Which of 12 crystals of space group F-43m that contain lead has a density of 10.741 g/cm³, to within 0.200 g/cm³? The density is calculated for one candidate at a time, with PBE in GPAW 26.7.0.

The following table gives the known mean atomic mass for each candidate.

| candidate | mean atomic mass (u) |
|---|---|
| CaNbFePbO6 | 49.2 |
| CaNbCrPbO6 | 48.8 |
| TaFeGePbO6 | 61.3 |
| BaNbCrPbO6 | 58.5 |
| TaGePbBiO6 | 76.6 |
| SrNbCrPbO6 | 53.6 |
| CoCuRePb | 129.0 |
| TaPbSbO6 | 67.3 |
| FeCoAgPb | 107.5 |
| BaTiSnPbO6 | 60.7 |
| PbBIF4 | 60.1 |
| TaRuGePbO6 | 65.8 |

In earlier results for crystals of space group F-43m that contain lead, crystals with a higher mean atomic mass have usually had a higher density. The search makes use of this trend. We start with TaRuGePbO6. Its density is calculated to be 8.582 g/cm³. The result is below the target, so we move to a crystal with a higher mean atomic mass. We choose TaGePbBiO6 (76.6 u), which gives 8.151 g/cm³. This result for TaGePbBiO6 goes against the rule of thumb, moving away from the target. The mean atomic mass is evidently not the only factor, so the search goes on. To bring the value up, we pick a crystal with a higher mean atomic mass: FeCoAgPb, at 107.5 u. This gives 10.707 g/cm³. As this falls within the tolerance, the search ends with this crystal, after three runs in total.